## Finding the biaxial strain in the (0001) plane that sets the minimum direct gap of SrGaSiH (P3m1)

At which biaxial strain in the (0001) plane does the minimum direct gap of SrGaSiH (P3m1) reach 1.31 eV, within 0.05 eV? We answer this with r2SCAN+D3(BJ) calculations in GPAW. Calculations exist for -2, -1, 0, +1 and +2 % and for no other settings.

Starting at 0 % yields 1.50 eV. Above target. With only one run the direction is unclear, so we test +1 %, which gives 1.40 eV. A linear estimate from the last two runs points to about +1.9 %. We run the nearest setting, +2 %, and get 1.17 eV. Neighbouring settings +1 % and +2 % bracket the target of 1.31 eV. Neither result is close enough. The nearer one is +1 %, with 1.40 eV. A straight line between them meets the target at about +1.4 %.